We seek the biaxial strain in the (110) plane at which the in-plane stress of Sr2ZrSnO6 (I4/m) comes to -3.5 GPa, within 0.7 GPa. Each run is a calculation with PBEsol in GPAW. Only the settings -2, -1, +1 and +2 % can be computed.

A first calculation at +1 % gives 3.5 GPa. The current value is too high. Since more stretching needs more tensile stress, the setting should move accordingly. The next run uses -2 %. Its value is -7.5 GPa.

A straight line through the last two runs reaches the target at about -0.9 %. The nearest available setting is -1 %, and it gives -3.5 GPa. This value is close enough to the target of -3.5 GPa. No further run is needed.